Using HSE06@PBE in GPAW, we searched among 8 crystals that contain sodium for one whose band gap is 3.01 eV, allowing a deviation of 0.10 eV, and calculated the candidates one by one. The geometries entering these calculations come from an earlier relaxation with PBE. The following table lists the candidates together with their mean atomic mass, known in advance.

```
candidate   structure  mean atomic mass (u)
Na2Sn2O3         R-3m                    47
NaO             P-62m                    19
Na2NbPS6           R3                    36
NaLiC2           Imm2                    13
Rb3NaH4          Pmmm                    35
NaH         rock salt                    12
K2NaAu3Sb2       R-3m                   117
NaLuSe2          R-3m                    89
```

Within crystals that contain sodium, earlier results show the mean atomic mass and the band gap moving in opposite directions for the most part, with a higher mean atomic mass mostly meaning a smaller band gap, and this informed the order of the search.

We began with Na2NbPS6 and obtained a band gap of 1.37 eV.

Since the value lay below the target, the next candidate was NaH, which has a lower mean atomic mass of 12 u, and its calculation returned 4.83 eV.

The last two results, joined by a straight line, suggest a mean atomic mass of about 25 u. The nearest remaining candidate is NaO (19 u), for which we found 3.79 eV.

That was higher than wanted, so the search continued with Rb3NaH4, which has a higher mean atomic mass at 35 u. Its result was 3.31 eV.

After four runs, the search closes without finding the crystal it was looking for. The rule behind the search, applied to the results so far, calls for a mean atomic mass between 35 u and 36 u, but no candidate that remains untried lies within those bounds. Of the crystals computed, Rb3NaH4 came closest, with 3.31 eV.